Calculations with HSE06@PBE in GPAW 26.7.0 were made, one candidate at a time, to find which of 10 crystals that contain mercury reached a band gap of 1.036 eV, within 0.100 eV. Before these calculations, the structures had been relaxed using PBE.

The following table lists the known mean atomic mass of each candidate.

```
candidate     structure  mean atomic mass (u)
GaHgSe2           I-42m                107.06
SrCaHgSn          I-4m2                111.75
HgSO4            Pmn2_1                 49.44
In2HgAs2Br2          C2                105.70
Be3HgO4           I-42m                 36.45
SrHgTeO            Cmcm                107.95
ZnCd2HgTe4          I-4                125.15
Cs2HgPbF6        P4/mmm                 78.76
Al2In2CdHgO8         Pm                 51.76
Cd3HgSe2S2           Pm                 94.99
```

In selecting candidates, I relied on the trend found earlier for crystals that contain mercury: those with a higher mean atomic mass mostly showed a smaller band gap.

Starting with Be3HgO4, the band gap was found to be 3.068 eV.

As the result lay above the target, In2HgAs2Br2 was taken next for its higher mean atomic mass of 105.70 u, and it gave 1.790 eV.

This was too high, so a crystal with a higher mean atomic mass was tried next: ZnCd2HgTe4, with a mean atomic mass of 125.15 u. It gave 0.986 eV.

It was thus the crystal the search had aimed at, and no further candidates were examined.